## Search over share of P replaced by As for a given bulk modulus in AlB2SbP2 (P3m1)

At which share of P replaced by As does the bulk modulus of AlB2SbP2 (P3m1) reach 108 GPa, within 1 GPa? This is answered with HSE06 calculations in the unnamed plane-wave code. The accessible settings are limited to 0, 25, 50, 75 and 100 %, and no intermediate values can be run.

Starting at 0 %, the result is 112 GPa.

With the first run at the end of the available range and its result too high, all remaining candidates lie on one side. 25 % is tried next and gives 109 GPa. That result lies within the tolerance, so the search stops here after two runs.